The aim is to establish the biaxial strain in the (110) plane for which the Fermi velocity of AlRu (CsCl type) lies within 0.010 ×10⁵ m/s of 5.681 ×10⁵ m/s. To this end, runs at several settings were made with PBEsol in FLEUR MaX-R8.1. These calculations start from structures that had been relaxed with r2SCAN. Only the settings -1.5, -0.75, 0, +0.75 and +1.5 % are accessible to calculation.

The initial run is made at 0 %. It gives 5.635 ×10⁵ m/s.
The value falls short of the target. One run alone does not indicate the direction of change, so a further run follows at −1.5 %, giving 5.741 ×10⁵ m/s.
A straight line through the last two runs reaches the target at about −0.65 %. The nearest available setting is −0.75 %, which gives 5.686 ×10⁵ m/s.
The deviation from the target is within the tolerance, and the search ends here.

The following table gives all runs in the order in which they were made.

\begin{tabular}{lr}
\hline
strain (\%) & mean Fermi velocity (×10⁵ m/s) \\
\hline
0 & 5.635 \\
-1.5 & 5.741 \\
-0.75 & 5.686 \\
\hline
\end{tabular}